### Picking one of the point defects in crystals that contain antimony to match a change in volume per atom

Among 11 point defects in crystals that contain antimony, I searched for a change in volume per atom of -8.04 % within 0.40 %, running PBE+D3(BJ) in Quantum ESPRESSO 7.5 for one candidate at a time.

The distance to the site's neighbours of each candidate is known from earlier calculations:

| candidate | crystal structure | defect | mean distance to neighbours (Å) |
|---|---|---|---|
| BiSbTe2Se | R3m | Ge-doped, cell of 35 atoms | 2.99 |
| BiSbTe3 | R-3m | 16.7% P | 2.73 |
| Sb2TeSe2 | R3m | Bi-doped, +3% biaxial strain in the (0001) plane, cell of 35 atoms | 3.05 |
| Sr4Sb2O | I4/mmm | 25% Bi | 2.61 |
| SbSeI | Pnma | Br-doped, cell of 24 atoms | 2.97 |
| Sb2Se3 | R-3m | I-doped, cell of 35 atoms | 3.20 |
| PbBi2Sb2Te7 | P3m1 | Cd-doped, cell of 36 atoms | 3.05 |
| BiSb3Te6 | R3m | 16.7% P | 2.72 |
| BiSb3Te3Se3 | R3m | As-doped, cell of 30 atoms | 2.79 |
| BiSbTe2S | R3m | Br-doped, cell of 35 atoms | 3.13 |
| Sb2Te2S | P1 | Bi-doped, cell of 30 atoms | 2.78 |

Previous results for point defects in crystals that contain antimony say that a larger distance to the site's neighbours mostly means a larger change in volume per atom, at least within this group. The search relies on that.

The calculated change in volume per atom of Bi-doped Sb2TeSe2, the first candidate, is -0.59 %.

Above target, so the next candidate has a smaller distance to the site's neighbours: BiSb3Te6 with 16.7% P at 2.72 Å. It gives -7.86 %.

That is close enough to -8.04 % to be within the tolerance, so this crystal is the one sought.